This section records a search for the strain along [100] under uniaxial stress that brings the transverse strain of Sr2TiSnO6 (I4/m) to 0.22 %, with a tolerance of 0.04 %. All runs use MACE-MPA-0 in MACE. Calculations are available only at the following settings: -1.6, -0.8, +0.8 and +1.6 %.

A first calculation at +1.6 % gives −0.38 %.

As the result to date is too low, and because a crystal that is stretched in one direction usually shrinks across it, the search moves to +0.8 %. This gives −0.19 %.

A straight line through the last two runs reaches the target at about −0.93 %. The nearest available setting is −0.8 %, which gives 0.20 %.

The result agrees with the target of 0.22 % within the tolerance, so the search stops here.